**Search for the pressure that gives BaSrTi2O6 (Pmm2) a target lattice parameter b**

The search concerns BaSrTi2O6 (Pmm2): which pressure gives a lattice parameter b of 7.749 Å, within 0.005 Å? It is carried out with PBEsol in Quantum ESPRESSO 7.5. Calculations are possible at 0, 3, 6 and 9 GPa and at no other setting.

A first run at 0 GPa gives 7.852 Å. The value so far is too high. Since pressure usually shortens the lattice parameters, 6 GPa was run next. It gave 7.786 Å.

The last two runs, joined by a straight line, point to about 9.4 GPa. At 9 GPa, the nearest available, 7.752 Å is obtained. This result lies within the tolerance, so no further runs are needed. Total: three runs.